Goal: a volume per atom of 24.63 Å³ ± 0.06 Å³ for Ga4TeSe3 (P3m1), by varying the biaxial strain in the (0001) plane. Calculations: PET-MAD-S 1.6+D3(BJ), UPET 0.3.1. The calculations can be run at -3, -2, -1 and 0 % and at no other setting.

A first run at -2 % yields 25.05 Å³.
Stretching a crystal usually gives it more volume. With the value too high, the search moves to -3 %, which gives 24.66 Å³.
The target of 24.63 Å³ is met within the tolerance, and the search stops here.